### Finding the biaxial strain in the (001) plane that gives Mg3Br4F2 (I4/mmm) a set band gap

The task is to set the biaxial strain in the (001) plane so that the band gap of Mg3Br4F2 (I4/mmm) is 3.36 eV, give or take 0.01 eV. We use PBEsol calculations in SIESTA 5.4.2. Only the following settings are possible for the runs: -1.2, 0, +1.2 and +2.4 %.

The first run is at 0 %. It gives 3.32 eV. This is too low. One run does not show which way to go. So we make a second run at +1.2 %. It gives 3.25 eV.

Fitting a straight line to the last two runs, we expect the target at about -0.7 %. We run at -1.2 %, as close as we can get. The result is 3.36 eV. This is within the tolerance, and the search is finished.

The next table shows every run in the order it was done.

| strain (%) | band gap (eV) |
|---|---|
| 0 | 3.32 |
| 1.2 | 3.25 |
| -1.2 | 3.36 |